Finding a crystal with a given density among crystals that contain selenium

Which of 13 crystals that contain selenium has a density of 5.3 g/cm³, within 0.1 g/cm³? To answer this, the density of one candidate after another is calculated with PBE+D3(BJ) in GPAW 26.7.0. The following table lists the candidates together with their known mean atomic mass.

| candidate | structure | mean atomic mass (u) |
|---|---|---|
| MoTeSe | P2_1/m | 100.84 |
| GaInTeSe2 | R3m | 94.02 |
| Zr4HfSe5S5 | P3m1 | 73.24 |
| Hf5Se7S3 | Cm | 102.76 |
| TiW2MoSe8 | Pmm2 | 95.27 |
| Mo3SeS5 | Cm | 58.57 |
| In3Se2S | Cm | 89.08 |
| TaMo3Se8 | P-6m2 | 91.71 |
| Mo2TeSe3 | P3m1 | 92.74 |
| W2MoSe2S4 | Cm | 83.31 |
| Pt2Se3S | Pm | 109.86 |
| Nb4Te3Se2S3 | Pm | 84.05 |
| ZrSn3Se3S5 | P1 | 70.38 |

Previous work on crystals that contain selenium indicates that a higher mean atomic mass usually accompanies a higher density. This relation helps decide which candidate to try next. The first candidate is ZrSn3Se3S5, and its density comes out as 5.0 g/cm³. To raise the value toward the target, we move to a higher mean atomic mass with W2MoSe2S4, whose mean atomic mass is 83.31 u. Its result is 7.6 g/cm³. A straight line through the last two results puts the target at a mean atomic mass of about 71.87 u. Of the candidates left, Zr4HfSe5S5 (73.24 u) comes nearest, and it gave 5.3 g/cm³. The result falls within the tolerance, so this crystal is the one sought, found after three runs.